The biaxial strain in the (001) plane at which Pd2SiGe (Pmn2_1) reaches a target volume per atom

The aim is to find the biaxial strain in the (001) plane at which the volume per atom of Pd2SiGe (Pmn2_1) reaches 15.764 Å³, to within 0.020 Å³. The volume per atom is calculated with MACE-MPA-0 in MACE. Calculations are available only at the following settings: -0.75, 0, +0.75 and +1.5 %.

Starting at 0 %, the result is 15.523 Å³. As the result to date is too low, and because stretching a crystal usually gives it more volume, the search moves to +1.5 %. This gives 15.750 Å³. With 15.750 Å³ at +1.5 %, the target is reached.